### Search among crystals that contain calcium for a given effective hole mass

Among 10 crystals that contain calcium, one with an effective hole mass of 1.4 mₑ, within 0.1 mₑ, was sought by calculating candidates in sequence with CP2K 2026.2 and PBEsol.

The table below lists the minimum direct gap of each candidate, taken from earlier calculations.

| candidate | structure | minimum direct gap (eV) |
|---|---|---|
| CaO | rock salt | 4.081 |
| Ca6BiPCl6 | P4/mmm | 1.764 |
| CaHgC2O6 | R-3 | 2.852 |
| Ca6SbPCl6 | P4/mmm | 1.842 |
| Ca2GeO4 | P6_3mc | 2.688 |
| Ca2TaBiO6 | C2/m | 2.536 |
| CaSnS2 | R-3m | 1.139 |
| Ca2BiSbO6 | C2/m | 2.629 |
| Ca6AsPCl6 | P4/mmm | 1.930 |
| Ca2ZrTiO6 | Fm-3m | 2.405 |

Among crystals that contain calcium, a larger minimum direct gap has mostly gone with a larger effective hole mass in earlier results. This guided the choice of candidates.

A first calculation for Ca6BiPCl6 gave 0.3 mₑ.

This is too low, so I turned to a crystal with a larger minimum direct gap: CaHgC2O6, whose minimum direct gap is 2.852 eV. It gave 1.8 mₑ.

From the last two results, a linear estimate pointed to a minimum direct gap of about 2.562 eV. Among the remaining candidates, Ca2TaBiO6 was closest, with 2.536 eV, and its result was 0.6 mₑ.

A straight line through the last two results put the target at a minimum direct gap of about 2.747 eV. Of the remaining candidates, Ca2GeO4 came nearest (2.688 eV) and gave 1.4 mₑ.

That places the crystal within the tolerance, and the search among the candidates ended there.